### Which of the crystals that contain ruthenium has the desired elastic constant C12?

We search among 9 crystals that contain ruthenium for one whose elastic constant C12 equals 264.6 GPa to within 5.0 GPa. Each candidate is calculated in turn, using MACE-MPA-0 in MACE 0.3.16. The formation energy of every candidate is already known from earlier calculations, as the following table shows.

| candidate | formation energy (eV/atom) |
|---|---|
| Pd2Ru2SiGe (P-6m2) | -0.204 |
| CoRu2Mo (P4/mmm) | 0.025 |
| TiIr3Ru3Mo (P4mm) | -0.313 |
| Co3Ru2Si10 (R-3m) | -0.395 |
| Co5Ru2Si2Ge2 (P3m1) | -0.183 |
| GaRu2 (P6_3/mmc) | 0.031 |
| Al3CoNiRu (P4mm) | -0.646 |
| Al2Ru (antifluorite) | -0.345 |
| Co2NiRuSi8 (R3m) | -0.410 |

Since earlier results for crystals that contain ruthenium show that a higher formation energy mostly goes with a higher elastic constant C12, the formation energy of each candidate serves as a guide in choosing which one to try.

We start with Co3Ru2Si10, for which the calculation gives 143.6 GPa.

The result falls short of the target. We therefore choose CoRu2Mo, with its higher formation energy of 0.025 eV/atom, and the calculation gives 198.1 GPa.

Being below the target, the result points toward a higher formation energy, so we calculate GaRu2 (0.031 eV/atom) and find 263.9 GPa.

This is within the tolerance around the target of 264.6 GPa, so the crystal sought has been found.